Runs with LDA in GPAW are used to determine the biaxial strain in the (001) plane at which NaMgAs (P4/nmm) has a density of 3.058 g/cm³, within 0.009 g/cm³. The settings open to calculation are limited to -2, -1, 0, +1 and +2 %.

The first run, at 0 %, gives 3.104 g/cm³. At this stage the result is too high. It is known that stretching a crystal usually lowers its density, so the search moved to +2 %, which gave 3.022 g/cm³.

A linear estimate from the last two runs puts the target at roughly +1.1 %. The closest setting available is +1 %, and it gives 3.062 g/cm³. As this is within the tolerance around the target, the search ends.